Picking out one of the crystals that contain sodium by its band gap

Which of 10 crystals that contain sodium has a band gap of 0.6 eV, within 0.1 eV? To find out, we calculate the band gap with PBEsol in the unnamed plane-wave code, one candidate at a time. The following table gives, for each candidate, the volume per atom found in earlier calculations.

```
candidate,structure,volume per atom (Å³)
Na9Pb4,Cmcm,29.072
NaLaTa2O7,I-4m2,14.618
NaHg2,P6/mmm,23.206
Na2SeO4,Fddd,13.984
NaCrF4,Cmmm,12.776
NaSbSe2,R-3m,25.333
NaLaPb2O6,P4/mmm,14.926
NaScBi2As2,Pmm2,25.106
ThNa2F6,P-62m,13.104
Na2PdH2,I4/mmm,13.958
```

Our choice was guided by earlier results for crystals that contain sodium, which show that those with a larger volume per atom mostly have a smaller band gap. First we calculate ThNa2F6, which gives 6.7 eV. That is too high. The next candidate should have a larger volume per atom, so we choose Na9Pb4, with 29.072 Å³, and obtain 0.0 eV. The result is below the target. Following the rule of thumb, we turn to a smaller volume per atom and try NaSbSe2 (25.333 Å³), which gives 0.6 eV. With this result the crystal meets the requirement, and the search stops.